## Ge2SnN4 (Pm): finding the share of Ge replaced by Si that gives the wanted volume per atom

For Ge2SnN4 (Pm), which share of Ge replaced by Si gives a volume per atom of 12.10 Å³? A result within 0.08 Å³ counts. We find out with r2SCAN in the unnamed code. Keep the available settings in mind. They are 0, 25, 50, 75 and 100 %, and nothing in between.

The first run, at 75 %, gives 12.45 Å³. That is too high. One run does not tell us which way to go, so we try a second setting, 25 %. It gives 13.14 Å³. Wrong direction. We go to the other side, to 100 %, and get 12.05 Å³. That is within the tolerance, so the search stops here. If we interpolate between the runs, the value hits exactly 12.10 Å³ at about 96.9 %.